Finding the pressure that gives TiCr3Mo4N8 (P3m1) a target volume per atom

Which pressure brings the volume per atom of TiCr3Mo4N8 (P3m1) to 9.227 Å³, within 0.010 Å³? The answer is sought with r2SCAN in VASP 6.6.1. Calculations are available only at the following settings: 0, 2, 4, 6 and 8 GPa.

A first calculation at 0 GPa yields 9.285 Å³.

So far the result is too high. It is known that pressure lowers the volume per atom. The search therefore continues with 2 GPa and obtains 9.233 Å³. With this value inside the tolerance, no further runs are needed.